Using the unnamed code with r2SCAN, we search for the pressure at which the lattice parameter a of GeSn2C (P-4m2) equals 3.8483 Å within 0.0040 Å. Calculations can only be run at the following settings: 0, 2, 4 and 6 GPa.

A first run at 0 GPa yields 3.9321 Å. The current value is too high, and pressure usually shortens the lattice parameters. This points towards 4 GPa, where the result is 3.8729 Å.

A straight line through the last two runs reaches the target at about 5.7 GPa. The nearest available setting is 6 GPa, which gives 3.8473 Å. The target of 3.8483 Å is met within the tolerance, and the search ends here.